We have 14 crystals of space group Pm that contain sulfur. We want one whose band gap is 1.136 eV, give or take 0.030 eV. Candidates are calculated one by one with HSE06@PBE in GPAW. Structural relaxation was done first, with rev-vdW-DF2, not with the method used for the values here. For each candidate we already have the mean atomic mass:

```
candidate,mean atomic mass (u)
Sn4Te2SeS,105.13
Mo4Se5S3,72.90
Ge7SnTeSe5S2,75.86
Ge7SnSe5S3,69.88
PtSnSe3S,97.13
Ge4SeS3,58.21
Ga4In4Se7S,82.69
Ge4Sn4Te2Se5S,90.47
Pb8TeSe5S2,140.26
Ge3SnAsS2Cl,63.89
WMo3Te6S2,108.45
HfPtSe2S2,99.27
WMo3Se4S4,76.32
Ge3PbTe3S,104.99
```

Earlier results for crystals of space group Pm that contain sulfur show a pattern. Those with a higher mean atomic mass mostly have a smaller band gap. This guides our choice.

1. Start with Ge4SeS3. The calculated band gap is 1.382 eV.
2. This is above the target. Next comes WMo3Se4S4, whose mean atomic mass is higher: 76.32 u. It gives 1.306 eV.
3. Drawing a straight line through the last two results suggests a mean atomic mass of about 116.83 u. Next is WMo3Te6S2, which comes nearest with 108.45 u. It returns 1.070 eV.
4. A straight line through the last two results puts the target at a mean atomic mass of about 99.46 u. Of the candidates left, HfPtSe2S2 comes nearest, at 99.27 u, and it gave 0.998 eV.
5. This goes the wrong way. HfPtSe2S2 breaks the rule of thumb, which shows that the mean atomic mass alone does not decide. The search continues. A lower mean atomic mass should bring the value up. So we try Ge4Sn4Te2Se5S, at 90.47 u. The result is 0.795 eV.
6. So Ge4Sn4Te2Se5S moved us away from the target. The rule of thumb fails here, and the mean atomic mass is not the whole story. The search goes on. A lower mean atomic mass should bring the value up. So we try Ga4In4Se7S, at 82.69 u. The result is 1.129 eV.

This is the crystal we were looking for.